Finding the pressure at which ZnO (zinc blende) reaches a wanted Poisson's ratio

This search targets a Poisson's ratio of 0.376 (within 0.002) for ZnO (zinc blende), varying the pressure. All runs use PBEsol in VASP 6.6.1. Runs can be performed at 0, 1.5, 3 and 6 GPa, but not at any intermediate setting.

A first run at 1.5 GPa gives 0.383. Too high so far. To see which way to move, we add a run at 3 GPa, giving 0.391.

Drawing a straight line through the latest two points puts the target near 0.2 GPa. At 0 GPa, the closest setting, the result is 0.375. This is within the tolerance, so the search ends here after three runs.

The table below lists all runs described above, in the order in which they were made.

```
pressure (GPa)  Poisson's ratio
1.5                       0.383
3                         0.391
0                         0.375
```